For Hf3Se5S (single layer), the biaxial strain in its plane was sought at which the film height equals 3.09 Å, within 0.01 Å. The answer was obtained from PBE calculations in VASP. The answer has to be looked for among 0, +0.8, +1.6 and +2.4 %, since runs are possible at these settings only.

First, a run at 0 % was made, giving 3.17 Å. Since the first run already used an extreme setting and its value came out too high, the search could only continue in one direction. The next run was made at +1.6 %, which gave 3.12 Å.

The last two runs, joined by a straight line, reach the target at about +2.56 %. The run at +2.4 %, the nearest available setting, gave 3.09 Å. This lies within the tolerance, and the search was stopped after three runs.